I search 9 crystals of space group Cmcm that contain oxygen for a volume per atom of 9.5 Å³, within 0.4 Å³. Each candidate gets its own PBEsol calculation in Quantum ESPRESSO 7.5. The table below lists the mean atomic mass of each candidate, which is already known.

<table>
<tr><th>candidate</th><th>mean atomic mass (u)</th></tr>
<tr><td>Li2SO4</td><td>15.71</td></tr>
<tr><td>CsAgO</td><td>85.59</td></tr>
<tr><td>CaMoO3</td><td>36.80</td></tr>
<tr><td>SrCaTi2O6</td><td>31.94</td></tr>
<tr><td>NaH2IO2</td><td>30.65</td></tr>
<tr><td>KAuO2</td><td>67.02</td></tr>
<tr><td>NaCuO2</td><td>29.63</td></tr>
<tr><td>KTaO3</td><td>53.61</td></tr>
<tr><td>Ga2O3</td><td>37.49</td></tr>
</table>

I let earlier results for crystals of space group Cmcm that contain oxygen guide the choice. In those, the volume per atom is mostly larger where the mean atomic mass is higher. First comes KTaO3. Its volume per atom is 19.7 Å³. Too high, so I move to a lower mean atomic mass. Li2SO4 has 15.71 u and comes out at 9.7 Å³. This lies within the tolerance, so the search ends with this crystal after two runs.